The biaxial strain in the (0001) plane is sought at which LaCuO2 (R-3m) has a mean nearest-neighbour distance of 1.9400 Å (tolerance 0.0005 Å). Runs are done with PBEsol+U in VASP 6.6.1. Only -2.4, -1.2, 0, +1.2 and +2.4 % are available as settings for the runs.

The first run, at 0 %, gives 1.9439 Å. Status: the value is too high. It is known that stretching a crystal usually moves its atoms apart. Setting -1.2 % lies on the side this indicates, and its result is 1.9414 Å.

A straight line through the last two runs reaches the target at about -1.9 %. The nearest available setting, -2.4 %, gives 1.9391 Å. Outcome: no setting found. The results for the neighbouring settings -2.4 % and -1.2 % enclose the target, 1.9400 Å, but each lies outside the tolerance. Of the two, -2.4 % comes closest with 1.9391 Å, and interpolating linearly gives the target at roughly -1.9 %.